Using PBE in the unnamed plane-wave code, candidates from 10 platinum-doped crystals are calculated one after another to find a change in volume per atom of 0.35 %, within 0.07 %.

For each candidate, the distance to the site's neighbours is already known from earlier calculations:

| candidate | crystal structure | defect | mean distance to neighbours (Å) |
|---|---|---|---|
| Al4CuIr | R-3m | Pt-doped, cell of 24 atoms | 2.5701 |
| SrPd2As2 | P4/mmm | Pt-doped, cell of 30 atoms | 2.5732 |
| Co3RuSi3Ge | R3 | Pt-doped, cell of 32 atoms | 2.6609 |
| Fe2Ni | I4/mmm | Pt-doped, −2% biaxial strain in the (001) plane, cell of 27 atoms | 2.5664 |
| GdPd2P2 | I4/mmm | Pt-doped, cell of 25 atoms | 2.4699 |
| CoSi2 | fluorite | Pt-doped, cell of 24 atoms | 2.4754 |
| NiPdSi | P-62m | Pt-doped, cell of 27 atoms | 2.4169 |
| AuIrMo6 | Pm-3 | Pt-doped, cell of 32 atoms | 2.7994 |
| FeNi2 | I4/mmm | Pt-doped, cell of 27 atoms | 2.5597 |
| Al2NiRu | Heusler | Pt-doped, cell of 32 atoms | 2.6107 |

The choice draws on earlier results for platinum-doped crystals: those with a larger distance to the site's neighbours mostly show a smaller change in volume per atom.

1. Starting with Pt-doped Al2NiRu, the calculation gives 1.08 %.
2. Since the result is above the target, the next candidate has a larger distance to the site's neighbours. The choice is Pt-doped Co3RuSi3Ge (2.6609 Å), which gives 0.35 %.

Thus the crystal being looked for is found after two runs.